This search asks which of 11 crystals with the rutile structure has a density of 4.001 g/cm³ to within 0.300 g/cm³. Candidates are calculated one by one with PET-OMat-S, using UPET 0.3.1. Each candidate's mean atomic mass is available in advance, as listed below.

```
candidate,mean atomic mass (u)
BiO2,80
CoGe2,68
FePb2,157
TeO2,53
VS2,38
CaH2,14
MnO2,29
Hf2N,124
Ru2N,72
CaGe2,62
CuF2,34
```

For crystals with the rutile structure, earlier results suggest that the mean atomic mass and the density tend to rise together. That helps in choosing which candidate to try.

The first candidate is Ru2N, and its density comes out as 10.224 g/cm³.

This is too high, so we go to a crystal with a lower mean atomic mass: MnO2, whose mean atomic mass is 29 u. It gives 4.929 g/cm³.

From the last two results, a linear estimate suggests a mean atomic mass of about 21 u. We take CaH2, the nearest remaining crystal at 14 u, and get 1.471 g/cm³.

The search ends here without a match. Going by the results so far and the rule that guided the search, the crystal we want should have a mean atomic mass between 14 u and 29 u, but none of the candidates we have not yet tried falls in that range. The closest result was that of MnO2, at 4.929 g/cm³.